### Finding the pressure at which Hf (hcp) has the desired shortest interatomic distance

For Hf (hcp), the pressure is sought at which the shortest interatomic distance equals 3.149 Å to within 0.004 Å. The calculations use PBE in the unnamed plane-wave code. Runs can be carried out at the following settings only: -2, -1, 0, 1.8 and 9 GPa.

The initial run at 1.8 GPa gives a value of 3.121 Å. As pressure usually brings the atoms closer together, and the present result is too low, the setting 0 GPa lies on the appropriate side. Its run gives 3.138 Å.

A straight line through the last two runs reaches the target at about −1.2 GPa. The nearest setting available is −1 GPa, which gives 3.147 Å. Since this is within the tolerance, the search is closed, having taken three runs in total.